# Crystals that contain cobalt: selection of a crystal with a given density of states near the Fermi level

This search concerns 11 crystals that contain cobalt, of which one with a density of states near the Fermi level within 0.05 states/eV per atom of 0.22 states/eV per atom is to be found. Each candidate is evaluated separately in SIESTA 5.4.2 with optB88-vdW. Earlier calculations provide the mean nearest-neighbour distance for every candidate, as shown below.

| candidate | mean nearest-neighbour distance (Å) |
|---|---|
| Fe3Co3Ni2 (Pmmm) | 2.474 |
| TiCo2Ni (P4/mmm) | 2.535 |
| Co2SeSO (P-6m2) | 2.205 |
| FeCoNiPt (Pmmm) | 2.582 |
| CoAg3 (Cu3Au type) | 2.847 |
| FeCo3 (Cu3Au type) | 2.499 |
| Al2CoNi (Cm) | 2.466 |
| CoNiSi4 (P4/mmm) | 2.343 |
| Y2CoAg (P4/mmm) | 2.952 |
| CoNiRu2 (Cm) | 2.543 |
| CoPtSi4 (P4/mmm) | 2.389 |

Among crystals that contain cobalt, a larger mean nearest-neighbour distance has mostly been found together with a higher density of states near the Fermi level in earlier results, and the search is guided accordingly.

FeCoNiPt was calculated first and yielded 0.74 states/eV per atom. As the last result is too high, CoNiSi4, with a smaller mean nearest-neighbour distance (2.343 Å), was calculated next and gave 0.21 states/eV per atom. The value falls within the tolerance, so the search was stopped at this crystal.